Which of 8 crystals that contain sulfur reaches an extinction coefficient at 589 nm of 0.32, within 0.03? Candidates are calculated one after another with LDA in GPAW 26.7.0. Structural relaxation was done separately, with r2SCAN, before these runs. The table lists the band gap of every candidate, taken from earlier calculations.

```
candidate,structure,band gap (eV)
CaAu2SiS4,I222,1.1
Ga2TeSeS,Cc,1.7
CaAgAuSiS4,C2,0.6
AlCuS2,Pmn2_1,0.3
AlCuS2,I-42d,1.7
CuInS2,P-4m2,0.0
In4Cu4Se5S3,Imm2,0.0
Ag2HgSnSe2S2,C2,0.0
```

Earlier results for crystals that contain sulfur mostly pair a larger band gap with a lower extinction coefficient at 589 nm. The next candidate is chosen on that basis.

1. The first candidate is CaAgAuSiS4, with an extinction coefficient at 589 nm of 0.07.
2. The value is too low. CuInS2, whose band gap is smaller at 0.0 eV, gives 0.86.
3. A straight line through the last two results puts the target at a band gap of about 0.4 eV. Closest among those left is AlCuS2 (Pmn2_1) (0.3 eV), which gives 0.34.

This is close enough to 0.32. The crystal sought has been found after three runs.